## On the share of Ge replaced by Si at which GeO2 (Pbcn) attains a set formation energy

Target: a formation energy of −2.768 eV/atom for GeO2 (Pbcn), within 0.050 eV/atom, reached by adjusting the share of Ge replaced by Si. Each run is an r2SCAN calculation in GPAW. Runs are restricted to the settings 0, 25, 50, 75 and 100 %.

A first run at 25 % gives −2.014 eV/atom. The result exceeds the target. To learn the direction, a second run is made at 0 %. It gives −1.785 eV/atom. The last step went the wrong way. On the other side, 50 % gives −2.246 eV/atom.

Not far enough yet. Continuing in the same direction, the run at 75 % gives −2.491 eV/atom. The step went the right way and fell short, so 100 % is tried next. It gives −2.742 eV/atom. With this, the target of −2.768 eV/atom is matched within the tolerance. The search ends here.